Target: a formation energy of -0.9705 eV/atom within 0.1000 eV/atom, among 10 crystals that contain scandium. Each candidate is calculated in turn with optB88-vdW in SIESTA 5.4.2. The table lists the mean nearest-neighbour distance of each candidate, as obtained in earlier calculations.

```
candidate	structure	mean nearest-neighbour distance (Å)
Mg2ScCuS4	I-42m	2.4044
Sc2InN3	P-3m1	2.2720
Sc4GeTe7	P-3m1	2.9068
ScGaN2	R-3m	2.1947
YScAl2O6	P-3m1	1.9427
ScSbTeSe2	R3m	2.8277
Sc4ZnCdO8	F-43m	2.0973
LiScAl6	Fm-3m	2.9028
LaScIr4	F-43m	2.8302
La3ScO6	R3	2.2243
```

Earlier results for crystals that contain scandium show that a larger mean nearest-neighbour distance mostly goes with a higher formation energy. This guides the choice among the candidates.

The search starts with LaScIr4, whose formation energy comes out as -0.7360 eV/atom.

Too high, hence a smaller mean nearest-neighbour distance. ScSbTeSe2, at 2.8277 Å, gives -1.0079 eV/atom.

The result is within the tolerance, and this crystal is the one sought.